This search goes through 16 antimony-doped crystals that contain sulfur to find one with a substitution energy of 2.38 eV, within 0.20 eV. The substitution energy is calculated for one candidate at a time, using rVV10 in the unnamed plane-wave code. The table below lists the change in volume per atom for each candidate, as found in earlier calculations.

```
candidate      crystal structure                      defect  change in volume (%)
TaWSe3S                     P3m1  Sb-doped, cell of 24 atoms                  4.09
In2SeS                       R3m  Sb-doped, cell of 32 atoms                  2.42
CrMo3Se4S4                  P3m1  Sb-doped, cell of 36 atoms                  2.76
Hf2TaSnS8                   P3m1  Sb-doped, cell of 48 atoms                  0.74
NbWS4                      P-6m2  Sb-doped, cell of 24 atoms                  3.11
WMoSn2S8                    Pmm2  Sb-doped, cell of 24 atoms                  0.31
HfS3                      P2_1/m  Sb-doped, cell of 32 atoms                  2.09
SiS2                      P2_1/c  Sb-doped, cell of 36 atoms                  2.96
Zr2HfTe2Se2S2                 C2  Sb-doped, cell of 27 atoms                  0.21
Mo4Te4Se3S                  P3m1  Sb-doped, cell of 36 atoms                 -0.43
WMoS4                      P-6m2  Sb-doped, cell of 24 atoms                  3.17
W2Mo2Te5Se2S                  Cm  Sb-doped, cell of 24 atoms                 -0.10
Al3Ga5Se4S4                 P3m1  Sb-doped, cell of 48 atoms                  1.68
PdSeS                     P2_1/c  Sb-doped, cell of 24 atoms                 -1.68
WMoTe2S2                      Cm  Sb-doped, cell of 36 atoms                  2.64
MoS2                         R3m  Sb-doped, cell of 48 atoms                  0.95
```

The choice is guided by a trend seen in earlier results for antimony-doped crystals that contain sulfur: the ones with a larger change in volume per atom mostly have a higher substitution energy.

The first candidate is Sb-doped In2SeS, and its substitution energy comes out as 2.00 eV. To bring the value up, we choose a crystal with a larger change in volume per atom, namely Sb-doped SiS2 (2.96 %). The result is 2.44 eV. This is close enough to the target of 2.38 eV, so the search ends with this crystal after two runs.